### Identification of a crystal with a specified volume per atom among crystals of space group Cm

A volume per atom of 29.64 Å³, within 0.70 Å³, is the target of this search among 15 crystals of space group Cm. For each candidate, the volume per atom is obtained from a separate PBE calculation in VASP 6.6.1.

For all candidates, the mean atomic mass is available in advance, as listed below.

```
candidate     mean atomic mass (u)
Ga3InBiSb2P                  100.9
Mg2Cd3TeSe4                   82.9
AlInAsP                       61.9
CdCu2O3                       47.9
Al8Si3C3                      24.0
AlGa4InSb6                    95.9
BaSrTi2O6                     41.7
FeCoPd2                       81.9
In3B3As2P4                    54.2
Sc3GaInN5                     38.9
AlGa3SbAs3                    72.8
AlGa4Sb4As                    86.8
Ga2In6SbAsP6                  75.7
Mg6Sb3As                      58.6
SrZrO3                        45.4
```

Candidates are selected using a trend found in earlier results for crystals of space group Cm: those with a higher mean atomic mass mostly have a larger volume per atom.

1. For Al8Si3C3, the first candidate, the calculated volume per atom is 15.93 Å³.
2. A higher mean atomic mass is sought in the next candidate because the last result lies below the target. This leads to AlInAsP, with 61.9 u, which gives 24.76 Å³.
3. A linear estimate from the last two results places the target near a mean atomic mass of 82.8 u. The closest remaining candidate is Mg2Cd3TeSe4, at 82.9 u, which yields 29.90 Å³.

With this result inside the tolerance, the crystal is identified as the one sought, after three runs.